Searching among crystals with the half-Heusler structure that contain nitrogen for a given maximum zone-centre phonon frequency without LO shift

Calculations with PBEsol, carried out in Quantum ESPRESSO 7.5 for one candidate after another, are used to find which of 9 crystals with the half-Heusler structure that contain nitrogen has a maximum zone-centre phonon frequency without LO shift of 146.79 cm⁻¹ within 10.00 cm⁻¹.

Values of the volume per atom, known from earlier calculations, are available for all candidates and are gathered below.

```
candidate,volume per atom (Å³)
NaZnN,12.21
LiCdN,12.46
LiHgN,13.31
HfNF,11.20
ZnCuN,10.71
ZrNF,11.38
TiNF,9.63
ZnAgN,13.08
LiMgN,10.20
```

Within crystals with the half-Heusler structure that contain nitrogen, earlier results show the maximum zone-centre phonon frequency without LO shift mostly falling as the volume per atom rises, so that a larger volume per atom points to a lower maximum zone-centre phonon frequency without LO shift. This guides the selection.

We begin with HfNF, which gives 543.97 cm⁻¹.

The result lies above the target. The next candidate therefore has a larger volume per atom, namely ZnAgN at 13.08 Å³, and gives 141.37 cm⁻¹.

With this result inside the tolerance, the search among the crystals stops here.